This entry searches 15 films that contain hafnium for one with a density of states near the Fermi level of 1.1 states/eV per atom, within 0.1 states/eV per atom. Candidates are calculated one by one with r2SCAN in VASP.

The mean nearest-neighbour distance of each candidate is known from earlier calculations. The table lists them.

| candidate | crystal structure | film | mean nearest-neighbour distance (Å) |
|---|---|---|---|
| HfTi2CN2(010) | Immm | 8.8 Å | 2.11 |
| ZrHf2CN(11-20) | R3m | 6.5 Å | 2.11 |
| HfNiGe2(100) | Pmn2_1 | 7.8 Å | 2.46 |
| Hf2NbC3(001) | I4/mmm | 13.6 Å | 2.22 |
| HfAl2(10-10) | P6_3/mmc | 4.5 Å | 2.70 |
| SrHfB2C2(11-20) | P-3m1 | 7.4 Å | 1.98 |
| Hf2Ni3Si4(110) | Cmce | 7.2 Å | 2.36 |
| Hf3Si2(100) | P4/mbm | 10.5 Å | 2.60 |
| HfNi2Si(001) | Pmma | 12.1 Å | 2.40 |
| HfCoNiSi2(010) | C2/m | 3.7 Å | 2.28 |
| HfTiN2(10-10) | P-3m1 | 3.6 Å | 2.02 |
| Hf4CN(010) | Cmmm | 7.5 Å | 2.22 |
| HfN(10-10) | NiAs type | 8.1 Å | 2.21 |
| Zr5HfAgAu2(100) | Fmm2 | 9.2 Å | 2.88 |
| HfBe2(11-20) | P6/mmm | 9.4 Å | 2.32 |

Trend for films that contain hafnium: larger mean nearest-neighbour distance, mostly higher density of states near the Fermi level. Used to guide the search. Run 1 is HfN(10-10). Its density of states near the Fermi level comes out as 0.3 states/eV per atom. Too low. Next is a crystal with a larger mean nearest-neighbour distance, HfAl2(10-10) at 2.70 Å. Result: 0.8 states/eV per atom. The result is below the target. Zr5HfAgAu2(100) has a larger mean nearest-neighbour distance (2.88 Å) and is tried next. It gives 1.1 states/eV per atom. That matches 1.1 states/eV per atom. Search done after three runs.